Aim: find among 13 crystals of three elements one whose maximum zone-centre phonon frequency without LO shift is 283 cm⁻¹, within 20 cm⁻¹. Candidates are run one by one with MACE-MPA-0 in MACE. Earlier calculations give the following values of volume per atom for the candidates.

```
candidate,structure,volume per atom (Å³)
Ta5W5N12,P321,10.78
Cu2AgSn,F-43m,16.36
Co2PtSi6,P-3m1,14.06
NaLi2Sb,Heusler,20.04
CoAuSn8,C222,24.25
HfTa2N3,P-3m1,11.16
MgSnN2,P-6m2,13.15
In2SbP,P-4m2,31.19
Zr3Ge4Sn,P-43m,29.51
GeSnTe2,Cm,30.86
SrMnIn2,I4/mmm,26.75
TaNb3C4,C2/m,11.37
ZnSiN2,R-3m,8.91
```

For crystals of three elements, earlier data show a lower maximum zone-centre phonon frequency without LO shift mostly accompanying a larger volume per atom. That trend informs which candidate comes next.

1. The first candidate is Zr3Ge4Sn, and its maximum zone-centre phonon frequency without LO shift comes out as 179 cm⁻¹.
2. Below target, hence a candidate with a smaller volume per atom: CoAuSn8, with 24.25 Å³, giving 178 cm⁻¹.
3. CoAuSn8 went the wrong way, contrary to the rule of thumb. Clearly volume per atom does not settle the matter on its own, and we carry on. Since that is too low, NaLi2Sb is run next for its smaller volume per atom (20.04 Å³). It gives 276 cm⁻¹.

This is the crystal we were looking for, so the search stops here.